Finding the strain along [111] under uniaxial stress that gives AlSb (zinc blende) its target band gap

We want the strain along [111] under uniaxial stress at which the band gap of AlSb (zinc blende) comes to 1.120 eV, give or take 0.005 eV. Calculations with PBEsol in Quantum ESPRESSO should tell us. We can run the calculations at 0, +0.75, +1.5 and +2.25 % and at no other settings.

At 0 %, the first result is 1.141 eV. Run one was already at the end of the range, and the value was too high. That leaves one direction to go, so the next run used +0.75 %. Result: 1.118 eV. The search ends here, since this is within the tolerance. Total: two runs. For the record, an interpolation between runs puts exactly 1.120 eV at about +0.685 %.